This part of the data set records a search for the pressure that brings the lattice parameter a of SrCaSn2O6 (Fm-3m) to 7.9954 Å, to within 0.0060 Å, using calculations with PET-OMAD-S in UPET. Runs can be carried out at 0, 2.5, 5 and 7.5 GPa and at no other settings.

The first run, at 0 GPa, gives 8.0789 Å. The value so far was too high, and since pressure usually shortens the lattice parameters, the search moved to 5 GPa, which gave 7.9978 Å. This is within the tolerance of the target, so the search ended here after two runs.